A wanted band gap among crystals with the fluorite structure that contain fluorine: work so far

Among 9 crystals with the fluorite structure that contain fluorine, I am looking for one with a band gap of 5.11 eV, within 0.20 eV. I calculate the band gap one candidate at a time with HSE06@PBE in GPAW. For the structures I used geometries previously relaxed with PBEsol. Here is the mean atomic mass of every candidate, known in advance.

| candidate | mean atomic mass (u) |
|---|---|
| BeF2 | 16 |
| BaF2 | 58 |
| CdF2 | 50 |
| MgF2 | 21 |
| SrF2 | 42 |
| PbF2 | 82 |
| CaF2 | 26 |
| HgF2 | 80 |
| SnF2 | 52 |

To choose the next candidate, I relied on earlier results for crystals with the fluorite structure that contain fluorine: in these, a higher mean atomic mass mostly comes with a smaller band gap. I started with MgF2. Its band gap comes out as 8.53 eV. The value is above the target. I therefore chose SnF2, with its higher mean atomic mass of 52 u, and got 4.33 eV. The value is too low. So the next pick is SrF2, whose mean atomic mass is lower, at 42 u. It gives 9.13 eV. From a linear estimate over the last two runs, the mean atomic mass should be about 50 u. The closest remaining candidate is CdF2 at 50 u, which gives 5.10 eV. I therefore ended the search here, since this is the crystal I set out to find.